Among 12 crystals that contain germanium, the aim is to find one whose minimum direct gap equals 3.4 eV to within 0.1 eV. Candidates are calculated one after another with PBE+rVV10L in VASP 6.6.1. The geometries had been optimized with PBEsol prior to the calculations reported here.

The table below lists each candidate together with its mean atomic mass, which is known beforehand.

```
candidate          mean atomic mass (u)
SiGe (R3m)                         50.4
Hf3Ge3N8 (Pm)                      61.8
Si3Ge3N8 (R3)                      29.6
GeO2 (P3_221)                      34.9
Hf3GeO8 (P-4m2)                    61.3
ZnCu2GeS4 (I-42m)                  49.2
In2SiGeO7 (Cm)                     40.2
Ge2N2O (Cmc2_1)                    37.9
SiGe3 (Cm)                         61.5
Si3Ge3N8 (Pm)                      29.6
MgGeO3 (R-3)                       29.0
Si3Ge (Cm)                         39.2
```

Within crystals that contain germanium, earlier results link a higher mean atomic mass to a smaller value of minimum direct gap in most cases. The candidates are chosen accordingly. For In2SiGeO7, the first candidate, the calculation gives 2.6 eV. Too low a value calls for a lower mean atomic mass, so GeO2 (34.9 u) follows. It gives 3.4 eV. This is the crystal that was looked for, and the search ends.